We want the biaxial strain in the (001) plane at which the band gap of Si4GeC5 (I-4m2) reaches 1.318 eV, within 0.010 eV. PBE calculations in VASP 6.6.1 answer this. Only a fixed set of settings is available: 0, +0.8, +1.6 and +2.4 %.

We begin with 0 %. This gives 1.399 eV.

The first run used a setting at one end of the range and gave a value that is too high. Only settings on one side remain. The next run therefore uses +1.6 %, which gives 1.315 eV.

We are within the tolerance now, and the search stops after two runs.

We interpolate between the runs. Exactly 1.318 eV comes at about +1.543 %.